### Control of the biaxial strain in the (001) plane to set the volume per atom of Sc2ZrAs2Se2 (Pmmm)

Calculations with PET-OMAD-S (UPET 0.3.1) are used to find the biaxial strain in the (001) plane that brings the volume per atom of Sc2ZrAs2Se2 (Pmmm) to 21.50 Å³, within 0.08 Å³. Calculations are available only at the following settings: -2, -1, 0, +1 and +2 %.

The search starts at 0 %, giving 21.86 Å³. It is known that stretching a crystal usually gives it more volume. As the value so far is too high, the search moves to -2 %, which gives 21.11 Å³. A linear fit to the two most recent results places the target near -1.0 %. At -1 %, the nearest setting available, the result is 21.48 Å³. The target of 21.50 Å³ is thus reached within tolerance after three runs.

The table below lists every run in the sequence in which it was carried out.

| strain (%) | volume per atom (Å³) |
|---|---|
| 0 | 21.86 |
| -2 | 21.11 |
| -1 | 21.48 |